Which of 10 crystals of space group Pmmn that contain silicon has a formation energy of -0.4161 eV/atom, within 0.0100 eV/atom? Candidates are run in turn with PET-OMat-S in UPET. Table of mean nearest-neighbour distances for all candidates, taken from earlier calculations:

| candidate | mean nearest-neighbour distance (Å) |
|---|---|
| TiNbSiGe | 2.588 |
| NiSi | 2.353 |
| CoNiSi4 | 2.311 |
| Ti2SiC | 2.189 |
| PdSi | 2.477 |
| NiPdSi2 | 2.393 |
| TiVSiGe | 2.528 |
| Zr2SiC | 2.374 |
| WMoSi4 | 2.606 |
| TiTaSiGe | 2.578 |

The choice of candidates follows a trend seen earlier for crystals of space group Pmmn that contain silicon. Where the mean nearest-neighbour distance is larger, the formation energy is mostly higher as well. Zr2SiC is calculated first and gives -0.6880 eV/atom. The result is too low. WMoSi4, with a larger mean nearest-neighbour distance (2.606 Å), follows and gives -0.4095 eV/atom. The value agrees with -0.4161 eV/atom within tolerance, which identifies this crystal as the one being searched for.